Searching over the biaxial strain in the (0001) plane for a chosen minimum optical phonon frequency of TaN (WC type)

The question is at which biaxial strain in the (0001) plane the minimum optical phonon frequency of TaN (WC type) reaches 556 cm⁻¹, within 2 cm⁻¹. I answered it with calculations using PBEsol in GPAW 26.7.0. As for the grid, it covers -3, -2, -1 and 0 % and nothing in between, since no other settings could be run.

First try: -3 %, which gives 566 cm⁻¹. With the first run at the end of the range already too high, the search could only move one way. Running -1 % gave 546 cm⁻¹. From a linear estimate through the last two runs, the target should be near -2.0 %. The closest available setting, -2 %, gives 556 cm⁻¹. With that, the target is met within tolerance and no further runs are needed.

If you want to check the numbers, every run is in the table below, in the order of the steps above.

| strain (%) | min. optical phonon at Γ (cm⁻¹) |
|---|---|
| -3 | 566 |
| -1 | 546 |
| -2 | 556 |